Target: a strain normal to the plane of 0.536 % for ZnTe (zinc blende), within 0.100 %. The biaxial strain in the (001) plane is varied in PBEsol runs with SIESTA. Calculations can be done at -1, -0.5, +0.5 and +1 % and at no other settings.

The search starts at +1 %, which gives -1.187 %. A crystal that is stretched in a plane usually gets thinner across it. With the current value too low, the next setting is +0.5 %, which yields -0.591 %. From the last two runs, a straight line points to about -0.45 %. Running at the nearest setting, -0.5 %, gives 0.586 %. With this result inside the tolerance, the search is complete.